**Biaxial strain in the (11-20) plane needed for the target density of GaSe (NiAs type)**

At which biaxial strain in the (11-20) plane does the density of GaSe (NiAs type) come to 5.72 g/cm³, within 0.01 g/cm³? We answer this with rev-vdW-DF2 calculations in CP2K 2026.2. Only the settings 0, +1, +2 and +3 % are available for runs.

The first result, at +3 %, is 5.49 g/cm³. The value so far is too low. Since stretching a crystal usually lowers its density, the next run used +1 %, which gave 5.64 g/cm³. By a straight line through the last two points, the target lies near −0.1 %. At 0 %, the closest available, the result is 5.72 g/cm³. The target, 5.72 g/cm³, is met within tolerance. Search complete.

The runs described above are collected below in the order they were carried out.

| strain (%) | density (g/cm³) |
|---|---|
| 3 | 5.49 |
| 1 | 5.64 |
| 0 | 5.72 |